Adjusting the biaxial strain in the (110) plane to reach a wanted in-plane stress in MgZrOs2C4 (P4mm)

Our target is an in-plane stress of -6.0 GPa for MgZrOs2C4 (P4mm), with a tolerance of 0.6 GPa. The quantity to vary is the biaxial strain in the (110) plane. Calculations are done with CHGNet 0.3.0 in the chgnet package. Only the settings -2, -1, +1 and +2 % are available for the calculations.

The first run is at +2 %. It gives 5.8 GPa.

Physics helps here: more stretching needs more tensile stress. The current value is too high. So we move to +1 %. Its result is 2.6 GPa.

A straight line through the last two runs reaches the target at about -1.7 %. The nearest available setting is -2 %. It gives -6.2 GPa.

This is within the tolerance. The search ends here.